At what share of Ga replaced by Al does the shear modulus of Ga5InN6 (Cm) reach 94.3 GPa within 0.3 GPa? Runs with PBEsol in the unnamed code settle this. Calculations are available only at 0, 20, 60, 80 and 100 %, so the answer must be chosen from these settings.

At 60 %, the starting point, the result is 99.2 GPa. With the value above the target and no slope available from one run, a second run is made at 100 %, giving 102.7 GPa. A linear estimate places the target at about 4 %. At 0 %, the nearest available setting, the result is 93.7 GPa. The target lies between the results at 0 % and 60 %, so the next run is at 20 %, between them. It gives 94.4 GPa. This agrees with the target of 94.3 GPa within the tolerance, so the search ends after four runs. An interpolation between runs gives about 17.1 % as the setting for exactly 94.3 GPa.